I want the share of In replaced by Al at which GaIn3Te3Se (Immm) has a mean nearest-neighbour distance of 2.91 Å, to within 0.01 Å. The runs are PBEsol calculations in GPAW. The settings available to me are 0, 33.3, 66.7 and 100 %, and no others.

First run at 100 %: 2.77 Å.

My first run was at one end of the range of settings, and its value came out too low. That leaves only settings on one side, so I ran 33.3 % next. It gives 2.86 Å.

Right direction, too small a step. Next run at 0 %: 2.91 Å.

That is within the tolerance, so I stop here after three runs.

For reference, here are all the runs, in the order I ran them.

| share replaced (%) | mean nearest-neighbour distance (Å) |
|---|---|
| 100 | 2.77 |
| 33.3 | 2.86 |
| 0 | 2.91 |